Screening crystals with the spinel structure for a chosen minimum direct gap

Among 11 crystals with the spinel structure, we look for one whose minimum direct gap equals 2.5 eV to within 0.2 eV. The minimum direct gap is calculated with HSE06@PBE in GPAW 26.7.0, one candidate after another. Before these calculations were made, the crystal structures had been relaxed with a different method, PBE. We already know the mean atomic mass of all the candidates, and it is given in the following table.

| candidate | mean atomic mass (u) |
|---|---|
| Na2WO4 | 42.0 |
| In2CdO4 | 58.0 |
| ZnAl2O4 | 26.2 |
| ZnAl2Se4 | 62.2 |
| Rb2WO4 | 59.8 |
| Na2WS4 | 51.2 |
| HgAl2Se4 | 81.5 |
| Al2CdTe4 | 96.7 |
| Li2WO4 | 37.4 |
| Na2WSe4 | 78.0 |
| MgIn2O4 | 45.4 |

Since earlier results for crystals with the spinel structure mostly pair a higher mean atomic mass with a smaller minimum direct gap, we can use the mean atomic mass to steer the search among these candidates.

Our first choice is Li2WO4, for which we obtain 6.6 eV. Since the result is too high, Na2WSe4 comes next. Its mean atomic mass of 78.0 u is higher. The calculation gives 2.1 eV. To raise the result, a candidate with a lower mean atomic mass is selected: ZnAl2Se4 (62.2 u), giving 2.4 eV. That falls within the tolerance, so the search ends here with this crystal after three runs.